We look for a crystal with a density of states near the Fermi level of 0.187 states/eV per atom, within 0.020 states/eV per atom. There are 15 crystals of space group P4/mmm to choose from. Each candidate is calculated on its own, with r2SCAN in the unnamed plane-wave code. We already know the mean nearest-neighbour distance of every candidate from earlier calculations:

| candidate | mean nearest-neighbour distance (Å) |
|---|---|
| Al3NiAg2 | 2.63 |
| TiAl3 | 2.78 |
| Zr2CN | 2.32 |
| NiCu2Ag | 2.60 |
| Ru2SiGe | 2.57 |
| Al5CoRu4 | 2.55 |
| LiMgPt6 | 2.73 |
| NbNi2Rh | 2.61 |
| Al5RuW2 | 2.69 |
| Nb3AlCu2 | 2.76 |
| Sc2CN | 2.29 |
| CuGeTeSe | 2.72 |
| Ta2Al5Rh | 2.72 |
| CuIr2W | 2.65 |
| BaNaNb2O6 | 2.18 |

This rule holds for crystals of space group P4/mmm in earlier results: if the mean nearest-neighbour distance is larger, the density of states near the Fermi level is mostly higher too. It guides the search. The first candidate is NbNi2Rh. The calculation gives 0.440 states/eV per atom. The result is too high. Next comes a crystal with a smaller mean nearest-neighbour distance. We take Sc2CN (2.29 Å) and get 0.426 states/eV per atom. Too high. We move to a smaller mean nearest-neighbour distance and choose BaNaNb2O6, whose mean nearest-neighbour distance is 2.18 Å. The result is 0.182 states/eV per atom. This is the crystal we were looking for.